### Selecting from crystals of space group R-3m a crystal with a wanted estimated Vickers hardness

Which of these 9 crystals of space group R-3m reaches an estimated Vickers hardness of 30.86 GPa, within 1.00 GPa? Candidates are calculated singly with PBEsol in VASP 6.6.1. From earlier calculations, the candidates have the following values of volume per atom.

| candidate | volume per atom (Å³) |
|---|---|
| Si3Sn | 23.3 |
| SiGe5N8 | 9.7 |
| Si3Ge3N8 | 9.1 |
| Si3Ge | 20.7 |
| GaAs | 23.0 |
| SiGe | 21.3 |
| SiSn | 26.7 |
| Si5SnN8 | 9.1 |
| GaP | 20.2 |

For crystals of space group R-3m, earlier results show that those with a larger volume per atom mostly have a lower estimated Vickers hardness, so the choice follows volume per atom.

Calculating GaP first yields an estimated Vickers hardness of 7.98 GPa. To bring the value up, we choose a smaller volume per atom. Si3Ge3N8 has 9.1 Å³ and gives 31.01 GPa. This is the crystal sought, found after two runs.